We are looking for a crystal among 8 crystals that contain cobalt with a formation energy of -1.3987 eV/atom, give or take 0.0200 eV/atom. Each candidate is calculated in turn with PBEsol in VASP 6.6.1.

From previous calculations, we already know the mean nearest-neighbour distance of every candidate. They are listed below.

| candidate | mean nearest-neighbour distance (Å) |
|---|---|
| CoPtMo2 (P3m1) | 2.601 |
| Li2CoNiO4 (I-4m2) | 1.904 |
| BeGaCo2 (Heusler) | 2.356 |
| TiVCo6N2 (Fm-3m) | 2.010 |
| CoCuSn2 (P-6m2) | 2.531 |
| In4Co3Au (P3m1) | 2.588 |
| CoCu (R-3m) | 2.458 |
| CoRu2Si6 (Immm) | 2.301 |

To choose among the candidates, we lean on earlier results for crystals that contain cobalt. In those, a larger mean nearest-neighbour distance mostly came with a higher formation energy.

1. First up is CoCuSn2, with a formation energy of -0.0716 eV/atom.
2. That is too high. The next candidate, Li2CoNiO4, has a smaller mean nearest-neighbour distance (1.904 Å) and gives -1.4104 eV/atom.

The result falls inside the tolerance, so this crystal is the one we were after.